Among 9 crystals that contain oxygen, a crystal with a mean nearest-neighbour distance of 2.22 Å, within 0.01 Å, was sought. Candidates were calculated one after another with PBE in Quantum ESPRESSO. The table below gave the known mean atomic mass of each candidate.

| candidate | structure | mean atomic mass (u) |
|---|---|---|
| LiNbO3 | Amm2 | 29.6 |
| Cs2BiAsO4 | C2 | 76.7 |
| Li2TaCo3O8 | R-3m | 35.7 |
| W3TeO12 | Pmmm | 54.4 |
| HfGeO4 | P-4m2 | 52.5 |
| NbAlPb2O6 | P4/mmm | 63.0 |
| MgHgO2 | P3m1 | 64.2 |
| TaNb3O10 | Pm | 44.3 |
| V2ZnO4 | I4_1/amd | 33.0 |

The choice of candidates followed earlier results for crystals that contain oxygen, in which a higher mean atomic mass mostly came with a larger mean nearest-neighbour distance.

Calculation began with HfGeO4, whose mean nearest-neighbour distance came out at 1.96 Å. This was too low, so a crystal with a higher mean atomic mass came next: Cs2BiAsO4, with 76.7 u. It gave 2.22 Å. This was the crystal that had been looked for, and the search ended.